This search looks for the pressure that brings the mean nearest-neighbour distance of HfTiSe4 (P-4m2) to 2.562 Å, to within 0.001 Å, using PET-OMAD-S calculations in UPET. Calculations can be performed at 0, 2, 4 and 6 GPa only.

A first calculation at 0 GPa gives 2.585 Å. The current value is too high. Since pressure usually brings the atoms closer together, the next run uses 4 GPa, which gives 2.569 Å. From the last two runs, a linear estimate places the target at about 5.8 GPa. At 6 GPa, the nearest setting available, the result is 2.562 Å. This value is close enough to the target, and the search stops here.